Out of 8 crystals of space group P31m, which one comes to a lattice parameter a of 7.826 Å, within 0.090 Å? We check the candidates one after another with PBEsol in ABINIT. What we already know is the mean atomic mass of each crystal:

| candidate | mean atomic mass (u) |
|---|---|
| Mg3Zn3TeSe5 | 66 |
| ZnCd5Te6 | 116 |
| AlIn2B3N6 | 31 |
| In6AsN5 | 69 |
| Ga6AsN5 | 47 |
| Al6AsN5 | 26 |
| Mg3Zn3Te5Se | 82 |
| Al2InB3N6 | 24 |

Past results for crystals of space group P31m point the way, since a higher mean atomic mass in these crystals has mostly come with a larger lattice parameter a. The first candidate is Al6AsN5, with a lattice parameter a of 5.639 Å. The result is below the target, so we turn to a crystal with a higher mean atomic mass, namely Mg3Zn3Te5Se (82 u), which gives 7.519 Å. The value lies below the target. A crystal with a higher mean atomic mass should help, so ZnCd5Te6 (116 u) is next, giving 7.853 Å. That matches the target of 7.826 Å, so this crystal is the one the search was after.